The question addressed here is which pressure gives YNi2B2C (I4/mmm) a lattice parameter a of 3.45 Å, with a tolerance of 0.01 Å. The answer is obtained from PBE calculations in GPAW. The set of admissible settings is restricted to 0, 5, 10 and 15 GPa.

Starting at 10 GPa, the value obtained is 3.48 Å.

At this stage the result is too high. It is known that pressure usually shortens the lattice parameters. The search therefore moves to 15 GPa, where the calculated value is 3.46 Å. The result matches the target within the tolerance, and the workflow stops after two runs.